Among 12 crystals that contain tungsten, which one reaches a density of states near the Fermi level of 0.212 states/eV per atom within 0.030 states/eV per atom? LDA calculations in SIESTA test one candidate at a time. The geometries used here had been relaxed with PBEsol. The table lists the known mean atomic mass of every candidate.

| candidate | structure | mean atomic mass (u) |
|---|---|---|
| TiW2 | CdI2 type | 138.52 |
| TaWN2 | P3m1 | 98.20 |
| VWCN | P3m1 | 65.20 |
| WO2 | rutile | 71.95 |
| NiW2B2 | Immm | 89.60 |
| WGe2 | I4/mmm | 109.70 |
| Ta3W2N5 | P-6m2 | 98.06 |
| RuWN | P4/nmm | 99.64 |
| TaW3Si3Ge | Pmm2 | 111.17 |
| ZrWC2 | P-6m2 | 74.77 |
| Ru6WMo | P-6m2 | 110.78 |
| AgW4 | I4/mmm | 168.65 |

The search is guided by a trend seen in earlier results for crystals that contain tungsten: where the mean atomic mass is higher, the density of states near the Fermi level is mostly higher as well.

First comes WGe2. Its density of states near the Fermi level is 0.291 states/eV per atom.

The result is too high. A crystal with a lower mean atomic mass follows, RuWN at 99.64 u, and gives 0.679 states/eV per atom.

This goes against the rule of thumb: the value for RuWN lies further from the target. Other factors besides the mean atomic mass play a part. Since the value lies above the target, VWCN is chosen next for its lower mean atomic mass of 65.20 u. It yields 0.214 states/eV per atom.

Its result meets the target of 0.212 states/eV per atom within the tolerance, and the search among the crystals ends.